The goal here is to find, among 12 point defects in crystals that contain sulfur, a crystal with a change in volume per atom of 3.8 %, within 0.2 %. Each candidate is calculated separately with PBEsol in VASP. Earlier calculations give the distance to the site's neighbours for every candidate, as shown in the following table.

```
candidate  crystal structure                                                              defect  mean distance to neighbours (Å)
CdZnS2                  P3m1                                                             5.56% I                           2.8595
Pd3Pb2S2                R-3m                                                              25% As                           2.6288
MgZn4S5                  R3m                                                             6.67% P                           2.4230
Cu2HgSnS4              I-42m                                          Pb-doped, cell of 32 atoms                           2.5821
Zn2SeS                 P-4m2  P-doped, −0.8% biaxial strain in the (001) plane, cell of 32 atoms                           2.2867
MgHgS2                   R3m                   7.14% N, +1.5% biaxial strain in the (0001) plane                           2.0871
Zr2CS               P6_3/mmc                                          Sc-doped, cell of 32 atoms                           2.3167
InCo3SnS2               R-3m                                           P-doped, cell of 28 atoms                           2.4309
InCuTeS                  R3m                                          Ni-doped, cell of 28 atoms                           2.3619
HgS              zinc blende                                          As-doped, cell of 32 atoms                           2.5384
CdHgS2                P6_3mc                                          Se-doped, cell of 32 atoms                           2.6201
Zn2TeS                   R3m                                          In-doped, cell of 28 atoms                           2.7561
```

Earlier results for point defects in crystals that contain sulfur show that those with a larger distance to the site's neighbours mostly have a larger change in volume per atom. We use this to guide the choice of the next candidate.

We begin with Ni-doped InCuTeS. Its change in volume per atom comes out as -0.7 %. Since the result is below the target, we look for a larger distance to the site's neighbours. CdZnS2 with 5.56% I, at 2.8595 Å, gives 3.7 %. This crystal is the one we were looking for, so the search ends after two runs.